This section follows a search for the strain along [100] under uniaxial stress that brings the density of FeNi (P4/mmm) to 8.47 g/cm³, with a tolerance of 0.01 g/cm³, based on r2SCAN runs in VASP 6.6.1. Runs are available at -3, -1.5, 0, +1.5 and +3 % and at no other settings, which means the setting in question can only be one of these.

The initial run is made at -1.5 % and gives 8.59 g/cm³. It is known that stretching a crystal usually lowers its density. With the current value too high, this pointed the search toward 0 %, and the run there gave 8.53 g/cm³. A straight line through the last two runs reaches the target at about +1.5 %, so the nearest available setting, +1.5 %, is taken next and gives 8.47 g/cm³. That is close enough to 8.47 g/cm³ to fall within the tolerance, and no further runs were needed.